Goal: find the pressure at which BeSO4 (I-4) has a density of 2.7 g/cm³ (±0.1 g/cm³). All runs used PET-OMAD-S in UPET 0.3.1. Runs are only available at 0, 4, 8, 12 and 16 GPa.

The first run, at 16 GPa, gives 3.3 g/cm³. The value is too high, and since pressure raises the density, the next run uses 8 GPa. It gives 3.0 g/cm³.

A linear estimate from the last two runs points to about 0.0 GPa, so I ran the nearest setting, 0 GPa: 2.4 g/cm³. A straight line through the last two runs reaches the target at about 4.0 GPa. The nearest available setting is 4 GPa, which gives 2.7 g/cm³. 2.7 g/cm³ at 4 GPa is close enough to 2.7 g/cm³. That took four runs.

Full list of runs, in the order in which they were done:

| pressure (GPa) | density (g/cm³) |
|---|---|
| 16 | 3.3 |
| 8 | 3.0 |
| 0 | 2.4 |
| 4 | 2.7 |